We seek, among 13 crystals that contain sulfur, a crystal whose maximum atomic spin moment equals 4.4 μB to within 0.1 μB, calculating the maximum atomic spin moment of each candidate in turn with VASP using r2SCAN+rVV10.

Earlier calculations provide the volume per atom for every candidate, as summarised below.

| candidate | volume per atom (Å³) |
|---|---|
| NiPS3 (C2/m) | 18.45 |
| CrSBr (Pmmn) | 22.15 |
| Cr2SBr2O (Pmm2) | 20.21 |
| VPtS4 (P-3m1) | 18.46 |
| MnSb2S4 (C2/m) | 23.45 |
| VWS4 (P-6m2) | 17.84 |
| Mn2P2Se3S3 (R3) | 21.83 |
| VWSe2S2 (P3m1) | 19.17 |
| TiV2S6 (P-31m) | 18.07 |
| FePS3 (C2/m) | 19.32 |
| CrCoS2Br2 (P2_1/m) | 20.87 |
| FeS (rock salt) | 15.43 |
| CrSiS3 (R-3) | 18.88 |

Earlier results for crystals that contain sulfur show that those with a larger volume per atom mostly have a larger maximum atomic spin moment, and this trend guided the choice of candidates. NiPS3 is taken as the first candidate and yields 1.4 μB. Too low a result leads next to MnSb2S4, whose volume per atom of 23.45 Å³ is larger, and the calculation gives 4.4 μB. As this result meets the target within the tolerance, this crystal is the one being looked for, and the search was complete after two runs.